### Finding the pressure at which Al2Pt (antifluorite) reaches a target maximum zone-centre phonon frequency without LO shift

This search varies the pressure for Al2Pt (antifluorite) until its maximum zone-centre phonon frequency without LO shift comes within 0.80 cm⁻¹ of 316.53 cm⁻¹. Each run uses AM05 in SIESTA 5.4.2. Runs are possible only at 0, 1.5, 3 and 4.5 GPa.

We start at 0 GPa and get 305.32 cm⁻¹. The first run sits at an end of the available range, and its value is too low. This leaves settings on one side only. The next run uses 3 GPa and gives 316.43 cm⁻¹. The target of 316.53 cm⁻¹ is reached at 3 GPa, where the value is 316.43 cm⁻¹.